### Finding the strain along [11-20] under uniaxial stress at which Al2SbP (P3m1) reaches a chosen minimum direct gap

Calculations with HSE06@PBE in GPAW 26.7.0 are used to find out which strain along [11-20] under uniaxial stress brings the minimum direct gap of Al2SbP (P3m1) to 0.883 eV, to within 0.008 eV. Before these calculations, the crystal structures were relaxed with PBEsol, which is another method. It should be kept in mind that runs are possible only at -3, -2, -1 and 0 %.

The first run, at -3 %, gives 0.732 eV. Since the first result was too low and it came from the setting at the very end of the range, the search had to move in the only direction left. This led to -1 %, which gave 0.849 eV.

A linear estimate from the last two runs gives about -0.4 %. The next run is therefore made at 0 %, the nearest available setting, and gives 0.889 eV. This value is within the tolerance, so 0 % is the answer, with 0.889 eV. In total, three runs were needed.